## Finding the pressure at which AlGaIn2O6 (P-6m2) reaches a given band gap

Exercise: at which pressure does the band gap of AlGaIn2O6 (P-6m2) reach 2.51 eV, within 0.01 eV? We answer this with r2SCAN calculations in the unnamed plane-wave code. Consider only 0, 2, 4 and 8 GPa, since runs at any other setting are not possible here.

The run at 4 GPa returns 2.66 eV. The result exceeds the target. With only one run the direction is unknown, so we calculate at 2 GPa as well and obtain 2.59 eV. From the last two runs, a linear estimate gives -0.3 GPa. The run at the nearest setting, 0 GPa, yields 2.51 eV. With 2.51 eV at 0 GPa, the search is complete after three runs.